**Crystals that contain germanium: looking for a chosen maximum zone-centre phonon frequency without LO shift**

We look for a crystal with a maximum zone-centre phonon frequency without LO shift of 352.4 cm⁻¹, give or take 30.0 cm⁻¹, among 11 crystals that contain germanium. The maximum zone-centre phonon frequency without LO shift is computed for one candidate after another, with r2SCAN in the unnamed plane-wave code.

The table below lists the mean atomic mass of each candidate, which is already known.

| candidate | structure | mean atomic mass (u) |
|---|---|---|
| Cd2GeSnAs4 | I-4 | 89.48 |
| Si5Ge6Pb | C2 | 65.28 |
| RuWGe2 | Heusler | 107.54 |
| Si3GeO8 | Immm | 23.74 |
| Li2CdGeSe4 | I-42m | 64.35 |
| MoSiGe | I4mm | 65.55 |
| Ge2Sn | P-3m1 | 87.99 |
| HfGeO4 | P-42_1m | 52.52 |
| Si5GeN8 | Pm | 23.22 |
| Ba2GeO4 | I4/mmm | 58.76 |
| Si5GeSn2 | Cmm2 | 56.31 |

Earlier results for crystals that contain germanium show that those with a higher mean atomic mass mostly have a lower maximum zone-centre phonon frequency without LO shift, which helps choose where to look next.

1. The first candidate is RuWGe2, and its maximum zone-centre phonon frequency without LO shift comes out as 205.8 cm⁻¹.
2. That is too low, so a crystal with a lower mean atomic mass is next: Cd2GeSnAs4, whose mean atomic mass is 89.48 u. It gives 251.9 cm⁻¹.
3. A straight line through the last two results puts the target at a mean atomic mass of about 50.11 u. Of the candidates left, HfGeO4 comes nearest (52.52 u), and it gives 827.6 cm⁻¹.
4. The linear estimate from the last two results is a mean atomic mass of about 83.03 u. We take Ge2Sn, at 87.99 u the nearest one left, and get 261.3 cm⁻¹.
5. Below the target. MoSiGe has a lower mean atomic mass, 65.55 u, and gives 366.1 cm⁻¹.

So this is the one, and no further candidates need checking.